This search looked for the strain along [010] under uniaxial stress that brought the volume per atom of Si11Ge (Pmm2) to 20.34 Å³, within 0.02 Å³, using Tersoff calculations in LAMMPS. Only 0, +1, +2 and +3 % were available as settings for the runs.

A first run was made at 0 %, giving 20.23 Å³. The value so far was too low. Since stretching a crystal usually gives it more volume, the next run used +1 %, which gave 20.33 Å³. This met the target: at +1 % the value was 20.33 Å³, after two runs in all.